# Finding the strain along the line at right angles to a shortest lattice vector under uniaxial stress that gives WMoS4 (single layer) a chosen band gap

For WMoS4 (single layer), the task is to find the strain along the line at right angles to a shortest lattice vector under uniaxial stress at which the band gap equals 1.524 eV to within 0.020 eV. The runs below are GFN1-xTB calculations done in tblite. The runs can only be made at the following settings: -2, -1, 0, +1 and +2 %.

The first run, at 0 %, gives 1.692 eV. The value is above the target. With only one run, the direction is not yet known, so we try -1 % next, which gives 1.777 eV. Following a straight line through the last two points, the target should lie near +2.0 %. So the next run is at +2 %, the closest setting, and gives 1.525 eV. Since this is close enough to 1.524 eV, the search is complete.